At which strain along [001] under uniaxial stress does the volume per atom of TiNbAl2Co4 (Pmm2) come to 12.48 Å³, within 0.01 Å³? We answer this with PBEsol calculations in VASP. Runs are available at -2, -1, 0, +1 and +2 % and at no other setting.

We start at +1 % and obtain 12.56 Å³. With the value too high, the study turns to the side that the physics favours, because stretching a crystal usually gives it more volume. It runs 0 % and obtains 12.53 Å³. Drawing a straight line through the last two results places the target near -1.7 %. We take -2 %, the nearest setting we can use, and obtain 12.48 Å³. This falls inside the tolerance, and no further run is needed.